# Search among crystals of the CsCl type for a target Young's modulus

Goal: among 12 crystals of the CsCl type, a crystal with a Young's modulus of 73.0 GPa (within 9.0 GPa). Each candidate was run singly with MACE-MPA-0 in MACE.

The mean nearest-neighbour distance of each candidate was already known from earlier calculations:

```
candidate  mean nearest-neighbour distance (Å)
YAg                                       3.16
FeRu                                      2.57
CaHg                                      3.29
AlFe                                      2.47
FeCo                                      2.47
ScAl                                      2.94
MnNi                                      2.54
HfRu                                      2.81
TiZn                                      2.72
LaMg                                      3.43
FeRh                                      2.61
HfOs                                      2.82
```

Earlier results for crystals of the CsCl type showed that those with a larger mean nearest-neighbour distance mostly had a lower Young's modulus. This guided the choice of candidates. The first crystal calculated was FeRu, with a result of 245.4 GPa. Result too high. Moved to a larger mean nearest-neighbour distance with YAg (3.16 Å): 77.1 GPa. Its result lay within the tolerance, so this was the crystal looked for. The search ended after two runs.